The mean nearest-neighbour distance of CaB6 (Pm-3m) as a function of strain along [001] under uniaxial stress: work so far

At which strain along [001] under uniaxial stress does CaB6 (Pm-3m) reach a mean nearest-neighbour distance of 1.8518 Å, within 0.0009 Å? We settle this with r2SCAN+D3(BJ) calculations done in VASP. The calculations can be done at -2.25, -1.5, -0.75 and 0 % and at no other settings.

At 0 %, the starting point, the result is 1.8590 Å. Our current value was too high. Physics helps here: stretching a crystal usually moves its atoms apart. That fixes the side of the next setting, -1.5 %, and the run there gave 1.8466 Å. Drawing a straight line through the last two results puts the target at roughly -0.87 %. The next run was therefore at -0.75 %, the nearest available setting, and gives 1.8524 Å. The value is within the tolerance, and we stopped the search at this point, after three runs in total.